# Searching crystals that contain lithium for a target minimum direct gap

Target: a minimum direct gap of 1.450 eV, within 0.100 eV. Candidates: 9 crystals that contain lithium. Method: PBE in GPAW 26.7.0, one candidate per run. Structures come from a prior relaxation with PBE+D3(BJ). The candidates and their known mean atomic masses:

| candidate | structure | mean atomic mass (u) |
|---|---|---|
| LiGaCl4 | C2/m | 36.4 |
| LiH2N | P4_2/ncm | 5.7 |
| LiBiO2 | P4mm | 62.0 |
| NaLiNb2Br12 | Pc | 73.4 |
| LiP2HO6 | R32 | 16.6 |
| CaLi2ZrO4 | P-3m1 | 26.1 |
| LiCuBr2 | P-4m2 | 57.6 |
| LiAs2HO6 | R32 | 25.4 |
| LiGaH4O4 | P2/m | 14.5 |

Earlier results for crystals that contain lithium show that a higher mean atomic mass mostly goes with a smaller minimum direct gap. This guides the choice.

The search starts with LiBiO2, which gives 1.625 eV. Above the target. Next is NaLiNb2Br12, whose mean atomic mass is higher at 73.4 u, giving 1.445 eV. This crystal fits the target, and no further candidates are needed.